Calculations with HSE06 in VASP are used to find which of 14 crystals of space group Fm-3m has a band gap of 4.020 eV. Candidates are taken one by one, and a deviation of up to 0.300 eV is accepted. Before these calculations, the structures had been relaxed with PBE.

The known mean atomic masses of the candidates are listed below.

```
candidate   mean atomic mass (u)
K2CuBiI6                   111.2
K2LuAgCl6                   57.4
Cs2TeI6                    128.3
Rb2HfCl6                    62.5
Ba2ZnSO6                    46.8
Na2YAuCl6                   54.5
ScTaPb2S6                   83.3
Sr2TiSnO6                   43.8
Cs2NaGaF6                   47.3
K2SiF6                      24.5
ScPb2SbO6                   67.7
Cs2TiCl6                    58.5
Cs2InBiCl6                  80.2
K2SnCl6                     45.5
```

In crystals of space group Fm-3m, as earlier results show, the band gap mostly falls as the mean atomic mass rises: a higher mean atomic mass goes with a smaller band gap. This guides the search.

For a start, Na2YAuCl6 is taken. Its band gap is 3.259 eV. The value lies below the target, so the next candidate needs a lower mean atomic mass. Ba2ZnSO6, with 46.8 u, gives 1.172 eV. The result for Ba2ZnSO6 moved away from the target, against the rule of thumb. So the mean atomic mass is not all that counts. The search goes on. Since the value is too low, K2SiF6 is chosen next for its lower mean atomic mass, 24.5 u. It gives 9.453 eV. By a linear estimate from the last two results, the target lies near a mean atomic mass of 39.1 u. The closest candidate left is Sr2TiSnO6 (43.8 u). It gives 4.719 eV. Since the value is too high, K2SnCl6 is chosen next for its higher mean atomic mass, 45.5 u. It gives 3.773 eV. That matches the target of 4.020 eV, so this is the crystal sought. The search stops here.